At which biaxial strain in the (001) plane would the density of CoNiSi4 (P4/mmm) come to 4.91 g/cm³, within 0.01 g/cm³? This was determined by revPBE calculations in SIESTA. Runs were possible only at the following settings: -3.6, -2.4, -1.2 and 0 %.

A first calculation was made at 0 %. The result was 4.81 g/cm³. Because stretching a crystal usually lowers its density, a result that was too low indicated which side to search next. The workflow ran -1.2 % and obtained 4.86 g/cm³.

From the last two runs, a linear estimate placed the target near -2.4 %. The nearest available setting, -2.4 %, gave 4.91 g/cm³. The tolerance was met at this point, and the search ended.